## Matching a wanted minimum direct gap within a set of crystals that contain gallium

Using the unnamed code with HSE03, we calculate the minimum direct gap of 11 crystals that contain gallium one at a time, until one reaches 1.057 eV within 0.050 eV. The crystal structures were not relaxed with the same method. That step had already been done with PBEsol. For every candidate the mean atomic mass is known in advance, as listed below.

```json
[
  {"candidate": "Ga2SiGeO7", "structure": "Cm", "mean atomic mass (u)": 32},
  {"candidate": "Al4GaIn7N12", "structure": "P3m1", "mean atomic mass (u)": 48},
  {"candidate": "Y4AlGaAs6", "structure": "P3m1", "mean atomic mass (u)": 75},
  {"candidate": "Ga5As3P2", "structure": "R3m", "mean atomic mass (u)": 64},
  {"candidate": "Sc2GaN3", "structure": "P-3m1", "mean atomic mass (u)": 34},
  {"candidate": "Sc4GaN5", "structure": "C2/m", "mean atomic mass (u)": 32},
  {"candidate": "ScGa2Cu3O6", "structure": "C2/m", "mean atomic mass (u)": 39},
  {"candidate": "Y2ScGaN4", "structure": "R3m", "mean atomic mass (u)": 44},
  {"candidate": "GaP", "structure": "wurtzite", "mean atomic mass (u)": 50},
  {"candidate": "Sc3AlGaN5", "structure": "Cm", "mean atomic mass (u)": 30},
  {"candidate": "AlGa2As3", "structure": "P3m1", "mean atomic mass (u)": 65}
]
```

In earlier results for crystals that contain gallium, crystals whose mean atomic mass is higher mostly have a minimum direct gap that is smaller. This gives us a reasonable order in which to try the candidates. Our starting candidate is Ga2SiGeO7. Its minimum direct gap turns out to be 4.757 eV. That lies above the target, so we look for a higher mean atomic mass. The choice is Y4AlGaAs6, whose mean atomic mass is 75 u, and the result is 1.031 eV. This is close enough to the target, so we have found the crystal in question.